Adjusting the share of S replaced by Se to set the lattice parameter b of W3MoTe2S6 (Pm)

To determine at which share of S replaced by Se the lattice parameter b of W3MoTe2S6 (Pm) comes to 3.34 Å (within 0.01 Å), we performed a series of PBE+D3(BJ) calculations with VASP 6.6.1. Runs can be carried out only at 0, 16.7, 50, 83.3 and 100 %, with no intermediate settings.

The first run, at 0 %, gives 3.24 Å.

With the first run placed at one end of the range of settings and its result too low, all remaining candidates lie on a single side. Among them, 16.7 % comes next, and it gives 3.26 Å.

From a straight line through the last two points, the target should lie at roughly 84 %. The run at 83.3 %, the nearest setting available, yields 3.32 Å.

This moves toward the target without reaching it, and the next run, further on at 100 %, yields 3.34 Å.

Since this is within the tolerance, the search is complete after four runs.